### How the share of P replaced by N was adjusted to set the lattice parameter a of GaP (R-3m)

We searched for the share of P replaced by N at which GaP (R-3m) had a lattice parameter a of 6.6653 Å, allowing a deviation of 0.0600 Å. All runs used r2SCAN in VASP. We could only run calculations at 0, 25, 50, 75 and 100 %, so we limited the search to these settings.

We began with a run at 25 %, which gave 6.3883 Å. Too low. One run did not tell us the direction, so we made a second one at 50 % and got 6.0233 Å. From the last two points, a straight line gave about 6 % for the target. The nearest available setting was 0 %. It gave 6.6517 Å. Since this was close enough to the target of 6.6653 Å, no further runs were needed.